This part records a search among 12 crystals of space group Imm2 for an effective hole mass of 0.478 mₑ, within 0.010 mₑ. Each candidate was calculated on its own with r2SCAN in VASP 6.6.1. Before these calculations, the crystal structures were relaxed with PBEsol. Here are the candidates with their band gap, as found in earlier calculations:

\begin{tabular}{lr}
\hline
candidate & band gap (eV) \\
\hline
Al2Ga3Sb3P2 & 0.703 \\
YScGaN3 & 1.389 \\
In3AsP2 & 0.746 \\
Zn3Te2Se & 1.675 \\
Al3AsP2 & 1.792 \\
Sc2AlGaN4 & 1.168 \\
AlIn2SbAs2 & 0.451 \\
Si3Ge7 & 0.709 \\
Al5As3P2 & 1.750 \\
B3Sb2As & 0.825 \\
Ga3SbAsP & 0.691 \\
Sc2AlGaInN5 & 1.901 \\
\hline
\end{tabular}

The choice of candidates follows earlier results for crystals of space group Imm2: there, those whose band gap is larger mostly have an effective hole mass that is larger as well.

I started with Zn3Te2Se, whose effective hole mass came out as 0.253 mₑ.

To bring the value up, I turned to a crystal with a larger band gap. That was Sc2AlGaInN5, at 1.901 eV, which gave 0.484 mₑ.

With this result within the tolerance, the search is over after two runs, and this is the crystal I was after.